## Identifying, among crystals that contain aluminium, a crystal with a given minimum direct gap

Which of 11 crystals that contain aluminium comes to a minimum direct gap of 2.397 eV, within 0.100 eV, was determined through successive AM05 calculations in SIESTA, one candidate per run. The crystal structures used in these calculations had previously been relaxed with PBEsol. The candidates are listed below together with their known mean atomic masses.

```
candidate   structure  mean atomic mass (u)
BaAlGaO3F2      P-62c                 40.00
Al5BN6           P3m1                 19.15
AlAuO2       P6_3/mmc                 63.99
AlSb         wurtzite                 74.37
LaAl2BiO6       Fm-3m                 49.78
Al2O3             R3m                 20.39
AlGaIn2P4         I-4                 56.28
Al2GaInN4          Cm                 36.82
Al2In2As3P       Pmm2                 67.42
BaHfAl2O6        Imm2                 46.58
AlAs         wurtzite                 50.95
```

Among crystals that contain aluminium, a higher mean atomic mass has in earlier results mostly gone with a smaller minimum direct gap, which served as a guide in choosing the next candidate.

The initial candidate, BaHfAl2O6, has a calculated minimum direct gap of 3.796 eV. Too high a value calls for a higher mean atomic mass, so Al2In2As3P, with 67.42 u, follows and gives 1.069 eV. The straight line connecting the two most recent results reaches the target at a mean atomic mass of about 57.27 u, so AlGaIn2P4, with 56.28 u, is calculated next. It gives 1.631 eV. Too low a value calls for a lower mean atomic mass, so LaAl2BiO6, with 49.78 u, follows and gives 2.163 eV. The search ended without a match. Taken together, the results and the rule that guided the search place the sought crystal at a mean atomic mass between 46.58 u and 49.78 u, yet none of the remaining candidates falls within that interval. The closest value obtained was that of LaAl2BiO6, at 2.163 eV.